The 13 candidates are crystals of three elements, and the aim is an elastic constant C11 of 72.63 GPa within 10.00 GPa. Calculations use N12 in VASP 6.6.1, one candidate per run. Known mean nearest-neighbour distance of the candidates, from previous calculations:

| candidate | structure | mean nearest-neighbour distance (Å) |
|---|---|---|
| MgHgTe2 | I-42d | 2.79 |
| BaSiO3 | cubic perovskite | 2.03 |
| LuAuO2 | P6_3/mmc | 2.07 |
| MgHgS2 | R-3m | 2.38 |
| LiGaSe2 | I-42d | 2.44 |
| BaGeO3 | cubic perovskite | 2.11 |
| BeCu3S4 | P-43m | 2.12 |
| MgSiO3 | R3c | 1.79 |
| MgTiO3 | R3c | 1.87 |
| AlAuTe2 | I-42d | 2.65 |
| Sb2SeO2 | I4/mmm | 2.41 |
| BaTiO3 | cubic perovskite | 2.15 |
| BaTiO3 | R3m | 2.04 |

Previous results for crystals of three elements indicate that a larger mean nearest-neighbour distance mostly comes with a lower elastic constant C11. Candidates were chosen with this in mind.

BaTiO3 (cubic perovskite) is calculated first. Its elastic constant C11 comes out as 310.69 GPa. Since the last value exceeds the target, a candidate with a larger mean nearest-neighbour distance is chosen. AlAuTe2 (2.65 Å) gives 72.45 GPa. This crystal matches the target, so the search is stopped. Total: two runs.